The search determines the biaxial strain in the (001) plane at which the minimum direct gap of Si2GeN4 (Cc) reaches 3.020 eV to within 0.020 eV, using PBEsol+D3(BJ) calculations in SIESTA 5.4.2. Structural relaxation preceded the calculations and was done with PBEsol. Results are available solely for -2, -1, 0, +1 and +2 %.

Run one, at 0 %, gives 3.375 eV. As the value is too high and the trend unknown, a second run at −1 % yields 3.470 eV.

That step moved away from the target, so the search turns to +2 %, with 3.027 eV. This meets the target within the tolerance and concludes the search.